Which strain along [100] under uniaxial stress gives Ge6TeSe5 (C2/m) a volume per atom of 23.63 Å³, within 0.02 Å³? Runs with r2SCAN in VASP are carried out until this is settled. Each run must use one of the following settings: -3, -1.5, 0 and +1.5 %.

The first run, at 0 %, gives 23.46 Å³.

It is known that stretching a crystal usually gives it more volume. With the present value too low, the search therefore continues with +1.5 %, and the result is 23.62 Å³.

This result lies within the tolerance of the target, and the search ends here.